Using LDA in GPAW, we calculate the density of 11 crystals that contain nickel one by one until a value of 9.077 g/cm³, within 0.200 g/cm³, is found.

As a guide, the known values of the mean atomic mass are listed below for each candidate.

```
candidate      structure  mean atomic mass (u)
Ni3Sb         Cu3Au type                 74.46
Ti3NiSi4              Pm                 39.33
Co2NiSi6           P-3m1                 38.34
NiAs2               C2/c                 69.51
CoNiSi2           P4/mmm                 43.45
LaNiPtSi2           I4mm                 89.77
Al8CoNi3          P4/mmm                 37.57
TiNi2PdSi4            Pm                 48.00
VNi2                Immm                 56.11
AlCoNi      half-Heusler                 48.20
ScNiBi      half-Heusler                104.21
```

Earlier results for crystals that contain nickel show a tendency for the density to be higher when the mean atomic mass is higher. This is used to guide the selection.

1. We start with NiAs2, which gives 6.952 g/cm³.
2. The value falls short of the target, so we turn to a higher mean atomic mass and calculate ScNiBi (104.21 u), which yields 9.201 g/cm³.

The search thus ends with this crystal, which meets the target within the tolerance.